**Matching a target band gap within a set of crystals of space group C2/c that contain oxygen**

We want to find, among 10 crystals of space group C2/c that contain oxygen, one whose band gap is 4.28 eV to within 0.08 eV. Each candidate is calculated in turn with r2SCAN+rVV10 in the unnamed code.

Earlier calculations already give the mean nearest-neighbour distance of each candidate, as listed in the table below.

| candidate | mean nearest-neighbour distance (Å) |
|---|---|
| CaCdSi2O6 | 1.7407 |
| Li2TaNbO6 | 1.9795 |
| ZnMoO4 | 1.8302 |
| LiMn2O3 | 2.0410 |
| CaZnSi2O6 | 1.7284 |
| SbO2 | 1.9931 |
| CaMgSi2O6 | 1.7272 |
| ZnWO4 | 1.8409 |
| FeC5O5 | 1.2013 |
| YTaO4 | 1.9587 |

The choice is guided by a pattern seen in earlier results for crystals of space group C2/c that contain oxygen: a larger mean nearest-neighbour distance mostly comes with a smaller band gap.

Starting with ZnMoO4, the band gap is 2.96 eV.

Below target. A candidate with a smaller mean nearest-neighbour distance is taken: CaMgSi2O6, mean nearest-neighbour distance = 1.7272 Å, giving 5.96 eV.

A straight line through the last two results puts the target at a mean nearest-neighbour distance of about 1.7849 Å. Of the remaining candidates, CaCdSi2O6 comes nearest with 1.7407 Å, and it gives 4.27 eV.

This crystal therefore fulfils the search, which ends after three runs.